The question here is which biaxial strain in the (001) plane gives V2Zn2O7 (C2/m) a band gap of 2.229 eV, within 0.010 eV. I calculated it with r2SCAN in VASP. Runs are possible at -4.5, -3, -1.5 and 0 % and at no other settings.

Starting at −3 %, I get 2.151 eV. Too low so far. With only one point the direction is unclear, so the second run is at 0 %, giving 2.309 eV. The linear estimate from the last two points is about −1.5 %. I ran the closest available setting, −1.5 %, and got 2.225 eV. This lies within the tolerance, which ends the search after three runs.